### Search over pressure for a target density in GeSn (I-4m2)

This section determines the pressure that gives GeSn (I-4m2) a density of 7.35 g/cm³, within 0.03 g/cm³, from PBEsol+SOC calculations in VASP. The available settings are limited to 0, 2, 4 and 6 GPa.

The first run, at 0 GPa, gives 6.99 g/cm³. The current value is too low. Since pressure raises the density, the next run uses 4 GPa and gives 7.37 g/cm³. This value is within the tolerance, which ends the search. Between the runs, exactly 7.35 g/cm³ corresponds to roughly 3.79 GPa.